Finding a target Debye temperature among crystals of space group P4/mmm

Among 11 crystals of space group P4/mmm, one is sought whose Debye temperature lies within 20.0 K of 348.5 K. Candidates are calculated one after the other, using HSE06 in the unnamed code. The mean nearest-neighbour distances of the candidates come from earlier calculations. They are as follows.

```
candidate	mean nearest-neighbour distance (Å)
TiAl	2.813
CdPbSe2	2.971
Y3Zn2Pd	3.060
La2CuPd	3.185
Ti2NiW	2.669
TiAl5Co	2.507
TaW2Mo3	2.733
AlRu3Mo2	2.614
Ca2Ti2O5	2.086
La2CuAg	3.231
TiAlPt2	2.667
```

The choice is guided by earlier results for crystals of space group P4/mmm. In these, a larger mean nearest-neighbour distance mostly comes with a lower Debye temperature.

The search starts with CdPbSe2. The result is 215.4 K. The result is below the target. The next candidate should have a smaller mean nearest-neighbour distance. Ti2NiW, at 2.669 Å, gives 339.7 K. This crystal is the one sought. The search ends.